We want to find the share of Te replaced by S at which MgTe (wurtzite) has a mean nearest-neighbour distance of 2.4577 Å, within 0.0200 Å. The runs are done with r2SCAN in VASP. Keep in mind that calculations are available only at 0, 25, 50, 75 and 100 %, so the answer has to be one of these settings.

The first run, at 0 %, gives 2.7968 Å.

Result of the first run, at an extreme setting: too high. Settings on one side are therefore excluded, and 50 % is run next. It gives 2.5454 Å.

From the last two runs, a linear estimate gives roughly 67 %. The closest available choice is 75 %, where we find 2.4911 Å.

Drawing a straight line through the last two results, we expect the target at about 90 %. The nearest setting we can use is 100 %, and it gives 2.4461 Å.

The result lies within the tolerance, and we are done.